Tuning the band gap of ZnAl2P2I2 (C2) by biaxial strain in the (001) plane

Using GPAW 26.7.0 with PW91, runs at several values of the biaxial strain in the (001) plane are made until the band gap of ZnAl2P2I2 (C2) is within 0.010 eV of 1.065 eV. The structures used here come from an earlier relaxation with PBE. Runs are available only at the following settings: -2, -1, 0, +1 and +2 %.

The first run, at 0 %, gives 1.112 eV. Since the result lies above the target and one run says nothing about the trend, a second run is made at -2 %. It yields 1.230 eV.

A linear estimate based on the last two runs suggests +0.8 %. Since +1 % is the nearest setting available, that is where the next run goes. It gives 1.061 eV. This is close enough to 1.065 eV, so no further runs are needed.

The table below lists all of these runs in the order in which they were made.

| strain (%) | band gap (eV) |
|---|---|
| 0 | 1.112 |
| -2 | 1.230 |
| 1 | 1.061 |